# Selecting among crystals of space group R3 by minimum direct gap

The task is to find, among 10 crystals of space group R3, a crystal with a minimum direct gap of 2.419 eV. The tolerance is 0.100 eV. The calculations use PBEsol in ABINIT 10.8.3, one candidate at a time. Before the search, the mean atomic mass is known for all candidates. Here are the values.

```
candidate  mean atomic mass (u)
ScIn3O6                    48.5
ZnGeBi2O6                  65.2
Li7SbO6                    19.0
Ga3InO6                    42.0
Y2GaInO6                   45.8
ScGa3O6                    35.0
GaIn2BiO6                  60.4
Y3ScO6                     40.8
ScAl3O6                    22.2
ZnSiBi2O6                  60.7
```

Within crystals of space group R3, crystals with a higher mean atomic mass mostly show a smaller minimum direct gap. This comes from earlier results. It guides which candidate we try.

1. The first candidate is Y2GaInO6. Its minimum direct gap comes out at 2.993 eV.
2. The value is too high. We therefore choose a crystal with a higher mean atomic mass. That crystal is GaIn2BiO6, with 60.4 u. It gives 2.386 eV.

The result lies within the tolerance. So this is the crystal sought.